Using r2SCAN+rVV10 in VASP 6.6.1, we look for the shear strain between [11-20] and [1-100] that brings the band gap of LaScAl2O6 (P-3m1) to 3.931 eV, within 0.006 eV. The crystal structures were relaxed beforehand with r2SCAN. Any answer must be taken from the settings that can actually be run, which are 0, +1.12, +2.25 and +3.38 %.

The search begins with a run at 0 %, giving 3.974 eV. With the first run at the end of the available range and its result too high, the search can only move one way. Next is +1.12 %, which gives 3.934 eV. That is close enough to the target of 3.931 eV, and the search stops after two runs.